The aim here is to find the biaxial strain in the (0001) plane at which the in-plane stress of YNbBe2Si2 (P-3m1) comes to -6.5 GPa, within 0.6 GPa. Each step is a PBEsol calculation run in GPAW. Since calculations could be done at -2, -1, +1 and +2 % only, the question must be answered among these values.

The search opens with a run at -1 %, which gives -3.1 GPa. The value so far is too high. Since more stretching needs more tensile stress, the next setting to try is -2 %, which gives -6.5 GPa. Since this is within the tolerance of the target value, the search is complete after two runs.